Here it is shown how the pressure can be found at which the lattice parameter a of LiBr (wurtzite) equals 4.02 Å to within 0.01 Å. Each run is a calculation with PET-OMat-S in UPET 0.3.1. The choice of settings is limited, since a run can be set up only at 0, 1.5, 3 and 4.5 GPa.

First, the calculation is run at 0 GPa, giving 4.18 Å.

So far the result is too high. It is known that pressure usually shortens the lattice parameters. Accordingly, 1.5 GPa is tried next, and 4.09 Å is obtained.

By a linear estimate through the last two points, about 2.7 GPa would be needed. The run is therefore made at 3 GPa, the nearest available setting, and gives 4.02 Å.

This is within the tolerance, so the search is complete.